Using PBE in VASP, we look for the biaxial strain in the (001) plane that brings the mean nearest-neighbour distance of ZrSi2O6 (C222) to 1.6696 Å, within 0.0005 Å. The runs are restricted to 0, +1.2, +2.4 and +3.6 %. No other settings can be used.

A first calculation at 0 % yields 1.6666 Å. The value so far is too low. Since stretching a crystal usually moves its atoms apart, the next run moves to +2.4 %, which gives 1.6733 Å.

On a straight line through the two most recent points, the target would be met at about +1.1 %. The closest available setting, +1.2 %, gives 1.6698 Å. That is close enough to the target of 1.6696 Å, and the search stops after three runs.